The aim is to identify the pressure for which CoCu2Sn (Heusler) exhibits a volume per atom of 12.81 Å³ within 0.06 Å³. The calculations employ PBEsol as implemented in VASP. Runs could be performed exclusively at 0, 2, 4 and 8 GPa, and no intermediate settings were considered.

The first run, at 0 GPa, gives 13.27 Å³.

The value obtained so far is too high. Since pressure lowers the volume per atom, the next run used 4 GPa, which gave 12.94 Å³.

Moving further in the same direction, a run at 8 GPa is performed, giving 12.63 Å³.

No available setting meets the target of 12.81 Å³ within the tolerance. The adjacent settings 4 GPa and 8 GPa bracket it, and the nearer result is that of 4 GPa, namely 12.94 Å³. A straight line between the two results would reach the target near 5.7 GPa.